Which of 11 crystals of space group C2/m has an effective electron mass of 0.123 mₑ, within 0.010 mₑ? We calculate the effective electron mass one candidate at a time with LDA in CP2K. The calculations start from structures already relaxed with PBE. The table below lists the band gap for each candidate, taken from earlier calculations.

| candidate | band gap (eV) |
|---|---|
| Y5InN6 | 0.61 |
| MgSiO3 | 4.31 |
| MgTiO3 | 2.60 |
| LaInCu2O4 | 0.92 |
| Sc2AlN3 | 0.32 |
| InCu7O4 | 0.54 |
| Si3SnO8 | 2.83 |
| Sc4InN5 | 0.66 |
| ZnSnO3 | 0.37 |
| Na2AgBi3S6 | 0.62 |
| Zn2As2O7 | 1.60 |

For crystals of space group C2/m, earlier results link a larger band gap mostly to a larger effective electron mass. We pick candidates with this in mind.

First we compute InCu7O4 and find an effective electron mass of 0.218 mₑ. That is too high, so we take a crystal with a smaller band gap: ZnSnO3, with 0.37 eV. It gives 0.127 mₑ. This meets the target 0.123 mₑ, so this crystal is the one we look for. The search ends after two runs.